### The search for a specified ionisation energy among films that contain germanium

Among 12 films that contain germanium, we seek one with an ionisation energy of 5.163 eV (within 0.100 eV). Candidates are calculated singly, with LDA in CP2K, until one meets this. The geometries were not relaxed with the method used here but beforehand with PBEsol. Earlier calculations give the band gap for every candidate, as set out in the following table.

```
candidate           crystal structure                    film  band gap (eV)
SiGeN2O(100)                     P2_1                   4.8 Å          2.749
Hg5Si2Ge3S5(11-20)                  –  9 Å, Si at the surface          0.455
Ag2GeS3(100)                   Cmc2_1                  17.5 Å          0.758
SiGeO4(100)                    Pmn2_1                   8.4 Å          0.931
MgGeO3(100)                      C2/m                  10.7 Å          1.735
Si5Ge3C2(100)                    Imm2                   3.5 Å          0.691
Hg5Ge3Sn2S5(11-20)                  –  9 Å, Sn at the surface          0.490
Si3Ge4C(010)                       Cm                   9.4 Å          0.214
SiGe(110)                 zinc blende        21.5 Å, H-capped          0.747
Si3Ge2Sn(11-20)                  P3m1         4.0 Å, H-capped          2.108
SiGe4(100)                       C2/m        11.5 Å, H-capped          0.948
NaTlGeF6(110)                   F-43m                  11.7 Å          5.073
```

Earlier results for films that contain germanium show that those with a larger band gap mostly have a higher ionisation energy. This guides the choice of the next candidate.

We start with Hg5Ge3Sn2S5(11-20). Its ionisation energy is 4.789 eV.

As the result lies below the target, the next choice is SiGeO4(100), with a larger band gap of 0.931 eV. It gives 7.157 eV.

That is too high, so the next candidate is a crystal with a smaller band gap: Si5Ge3C2(100), whose band gap is 0.691 eV. It gives 5.158 eV.

That matches the target, 5.163 eV, and the search ends here.